This section determines the biaxial strain in the (001) plane that brings the density of SiC (Imm2) to 3.21 g/cm³, to within 0.01 g/cm³, using PBEsol as implemented in SIESTA 5.4.2. Calculations are available only at the settings -4.5, -3, -1.5 and 0 %.

The first run, at 0 %, gives 3.03 g/cm³.

The value so far is too low. Since stretching a crystal usually lowers its density, the next run used -3 %, which gave 3.17 g/cm³.

The last two results, joined by a straight line, point to about -3.9 %. Since the nearest available setting is -4.5 %, the next run is made there. It gives 3.23 g/cm³.

Although the target of 3.21 g/cm³ lies between the results for -4.5 % and -3 %, which are adjacent settings, neither result is within the tolerance. Of the two, -4.5 % comes closest, giving 3.23 g/cm³. Interpolating linearly between them, the target would be reached at about -4.0 %.